On the pressure needed for a given volume per atom in NiCu7 (Cmmm)

Which pressure gives NiCu7 (Cmmm) a volume per atom of 10.84 Å³, within 0.05 Å³, is determined here by calculations with MACE-MPA-0 in MACE. Runs could be performed at 0, 4, 8, 12 and 16 GPa and at no other settings.

The search begins at 4 GPa, which gives 11.54 Å³.

The value so far was too high. Since pressure lowers the volume per atom, the next run moved to 12 GPa, which gave 11.02 Å³.

The last two runs, joined by a straight line, point to about 14.8 GPa. The closest available setting, 16 GPa, gives 10.81 Å³.

That result is within the tolerance, and no further runs were needed.

All of the runs just described appear in the table below, arranged in the order they were performed.

```
pressure (GPa)  volume per atom (Å³)
4                              11.54
12                             11.02
16                             10.81
```